Finding the strain along [11-20] under uniaxial stress at which Ge (P6_3/mmc) has the desired maximum zone-centre phonon frequency without LO shift

Calculations with Tersoff, run in LAMMPS 22 Jul 2025, are used to find the strain along [11-20] under uniaxial stress that gives Ge (P6_3/mmc) a maximum zone-centre phonon frequency without LO shift of 343.2 cm⁻¹ within 0.7 cm⁻¹. The runs are restricted to the settings -2.25, -1.5, -0.75 and 0 %. Intermediate values cannot be computed.

The initial run at 0 % gives a value of 329.9 cm⁻¹. The first value, obtained at the extreme setting, falls short of the target. Only one side is left open, and the next run, with -0.75 %, gives 334.7 cm⁻¹. By a linear estimate from the last two runs, the target lies near -2.08 %. The closest available setting, -2.25 %, gives 343.1 cm⁻¹. This is within the tolerance, and the search ends here.